## Setting the density of SrMg (CsCl type) by pressure

The aim here is to find the pressure at which SrMg (CsCl type) has a density of 2.63 g/cm³, give or take 0.02 g/cm³. Each run uses PET-MAD-S 1.6 in UPET 0.3.1. The available settings are limited to 0, 1, 2 and 4 GPa.

We start at 0 GPa, which gives 2.48 g/cm³.

The current value is too low. It is known that pressure raises the density, so 1 GPa is the sensible next setting. It gives 2.62 g/cm³.

That is within tolerance of the target, so the search stops here after two runs.